Screening crystals that contain gold for a chosen minimum direct gap

Among 11 crystals that contain gold, we seek one whose minimum direct gap is 2.44 eV, to within 0.10 eV. Each candidate is calculated in turn with HSE06, using VASP 6.6.1. The crystal structures used here had previously been relaxed with PBE. The known values of the mean atomic mass for the candidates are given in the following table.

| candidate | structure | mean atomic mass (u) |
|---|---|---|
| K2Au2I3Cl3 | Fmm2 | 95.9 |
| AlAuAsI | R3m | 106.4 |
| Li3AuO3 | P4_2/mnm | 38.0 |
| HfAu4S4 | I-42m | 121.6 |
| CsAuBr3 | C2/m | 113.9 |
| TaNbAu2S6 | Pmc2_1 | 86.0 |
| Na2YAuF6 | Fm-3m | 44.6 |
| Cu3AuSO | R3m | 72.6 |
| K2YAuCl6 | Fm-3m | 57.7 |
| Li7Au2N3 | R-3m | 40.4 |
| AlAuO2 | R-3m | 64.0 |

Among crystals that contain gold, a higher mean atomic mass has mostly gone together with a smaller minimum direct gap in earlier results. We use this tendency to choose among the candidates. For Li3AuO3, the first candidate, the minimum direct gap is found to be 3.72 eV. The value lies above the target, which points to a crystal with a higher mean atomic mass. For Cu3AuSO, with 72.6 u, the result is 2.47 eV. The result matches the target of 2.44 eV within the tolerance, so this is the crystal we were looking for.